### The minimum direct gap of ZrO2 (P4_2/nmc) and the biaxial strain in the (110) plane needed to reach a given value

Using PBE in VASP, we search for the biaxial strain in the (110) plane at which the minimum direct gap of ZrO2 (P4_2/nmc) equals 4.063 eV to within 0.010 eV. We should keep in mind that runs are possible only at -3.6, -2.4, -1.2 and 0 %.

At 0 %, the first calculation gives a value of 4.115 eV. A value that is too high at an end of the range tells us which way to go, since settings exist on one side only. The next step is −1.2 %, and this run gives 4.058 eV. Since this is within the tolerance of the target, the search ends at this point.